Sought is a crystal among 9 films that contain silver whose electron affinity lies within 0.06 eV of 3.84 eV. Calculations use PBEsol in VASP, one candidate after another. Earlier calculations give the following values of mean nearest-neighbour distance for the candidates.

| candidate | crystal structure | film | mean nearest-neighbour distance (Å) |
|---|---|---|---|
| Ag2IBr(11-20) | R3m | 6.7 Å | 2.66 |
| Ag2Se(100) | P2_12_12_1 | 4.5 Å | 2.52 |
| InAgGe2O6(11-20) | R-3 | 10.4 Å | 1.89 |
| Na3AgO2(111) | – | 13 Å, Ag at the surface | 2.39 |
| Ag3PS4(100) | Pmn2_1 | 3.8 Å | 2.16 |
| BaAgAs(11-20) | P6_3/mmc | 11.4 Å | 2.80 |
| YAgTe2(100) | P-42_1m | 13.8 Å | 2.82 |
| NaAgCl2(001) | – | 11 Å, Na at the surface | 2.72 |
| NaAgO2(100) | C2/m | 11.2 Å | 2.09 |

Guide for the choice: in earlier results for films that contain silver, the electron affinity is mostly smaller where the mean nearest-neighbour distance is larger.

Starting with InAgGe2O6(11-20), the result is 5.69 eV. Above the target: a larger mean nearest-neighbour distance is needed, and Ag2IBr(11-20), at 2.66 Å, gives 3.84 eV. That matches the target of 3.84 eV, and the search stops after two runs.